**Selecting among crystals that contain carbon by density**

This section follows a search through 10 crystals that contain carbon for a density of 13.9 g/cm³, with a tolerance of 0.5 g/cm³, where each candidate was calculated in turn with BLYP+D3(BJ) in VASP. Each candidate's mean atomic mass, available before the search, appears in the table below.

```
candidate  structure  mean atomic mass (u)
TiC          WC type                  29.9
TiC        rock salt                  29.9
HfC        rock salt                  95.3
W2C        CdI2 type                 126.6
SiC           P6_3mc                  20.0
ZrC        rock salt                  51.6
Ta2C       CdI2 type                 124.6
SiC         wurtzite                  20.0
WC         rock salt                  97.9
LaRh3C         Pm-3m                  91.9
```

Earlier results for crystals that contain carbon show that those with a higher mean atomic mass mostly have a higher density, and this guided the choice of candidates.

Starting with SiC (wurtzite), the calculation yields 3.2 g/cm³.

Being too low, the result leads to WC (rock salt), a candidate with a higher mean atomic mass of 97.9 u. Its calculation gives 15.6 g/cm³.

The two most recent results, joined by a straight line, point to a mean atomic mass near 87.2 u, and LaRh3C, with 91.9 u the closest of those left, gives 10.1 g/cm³.

Since the result lies below the target, the next candidate has a higher mean atomic mass. It is HfC, at 95.3 u, and it gives 12.8 g/cm³.

Taken together, the results so far and the rule guiding the search place the sought crystal at a mean atomic mass between 95.3 u and 97.9 u. None of the untried candidates falls in that interval, so the search ends here without a match. The nearest result was that of HfC, at 12.8 g/cm³.